We look for the pressure at which CdF2 (fluorite) has a lattice parameter a of 5.27 Å. A difference of 0.01 Å is allowed. The runs use r2SCAN in VASP 6.6.1. We can only run the calculation at 0, 4, 8 and 12 GPa. No other settings are available.

The first setting is 0 GPa. It gives 5.40 Å. With the value too high, and knowing that pressure usually shortens the lattice parameters, we choose 4 GPa. This run gives 5.35 Å.

By a straight line through the last two runs, the target lies near 10.4 GPa. The nearest setting is 12 GPa. It yields 5.25 Å. Since the target falls between the results at 4 GPa and 12 GPa, we go to 8 GPa. There we obtain 5.30 Å. The search ends without a match. The settings 8 GPa and 12 GPa are next to each other, and 5.27 Å lies between their results. Both miss the tolerance. 12 GPa comes closest, at 5.25 Å. Linear interpolation between the two gives about 10.4 GPa.